# The minimum direct gap of Al2Ga2Se3S (P3m1) as a function of pressure

At which pressure does the minimum direct gap of Al2Ga2Se3S (P3m1) come to 2.005 eV, within 0.009 eV? We answer this with calculations using r2SCAN+D3(BJ) in GPAW. The settings available for the runs were 0, 1, 2, 3 and 4 GPa, and no others.

Our first run is at 0 GPa, and it comes out at 1.928 eV. With the first run at an extreme setting and its value too low, every remaining setting lies on one side of it. Of these, we take 2 GPa next, and it gives 1.976 eV. The straight line through the last two points meets the target at roughly 3.2 GPa. At 3 GPa, the closest available setting, the result is 2.020 eV. The results for 2 GPa and 3 GPa, two neighbouring settings, bracket the target of 2.005 eV, but each lies outside the tolerance. The nearest is the one for 3 GPa, which gives 2.020 eV. A straight line between the two results crosses the target at about 2.7 GPa.

All of the runs described above are gathered in the table that follows, in the order they were made.

| pressure (GPa) | minimum direct gap (eV) |
|---|---|
| 0 | 1.928 |
| 2 | 1.976 |
| 3 | 2.020 |